The aim was to identify which of 8 iodine-doped crystals that contain tellurium had a maximum gap near the Fermi level of 0.233 eV within 0.010 eV. Candidates were calculated one after the other with rVV10 in the unnamed code. For each candidate, the change in volume per atom had been obtained in earlier calculations. These values are shown below.

```
candidate    crystal structure                     defect  change in volume (%)
GeBi2Te4                   R3m  I-doped, cell of 28 atoms                 1.373
Sc2GeSb2Te7               P3m1  I-doped, cell of 36 atoms                 0.865
WMo3Te8                   Pmm2  I-doped, cell of 24 atoms                 0.132
BiTeF                   P6_3mc  I-doped, cell of 24 atoms                 0.492
BiSbTeSe2                  R3m  I-doped, cell of 35 atoms                 1.180
GeAs2Te4                  R-3m  I-doped, cell of 28 atoms                 2.099
SnSb2Te4                  R-3m  I-doped, cell of 28 atoms                 1.496
Ge4TeSeS2                   Pm  I-doped, cell of 32 atoms                −0.062
```

Earlier results for iodine-doped crystals that contain tellurium showed that those with a larger change in volume per atom mostly had a smaller maximum gap near the Fermi level. This trend guided the choice of candidates.

The calculation for I-doped Ge4TeSeS2, the first candidate, yielded 0.594 eV. Since the value exceeded the target, the next candidate was chosen with a larger change in volume per atom. The calculation for I-doped BiSbTeSe2 (1.180 %) yielded 0.292 eV. A straight line through the last two results placed the target at a change in volume per atom of about 1.423 %. Of the remaining candidates, I-doped GeBi2Te4 came closest, with 1.373 %, and gave 0.236 eV. This crystal was therefore identified as the one sought, and the search ended after three runs.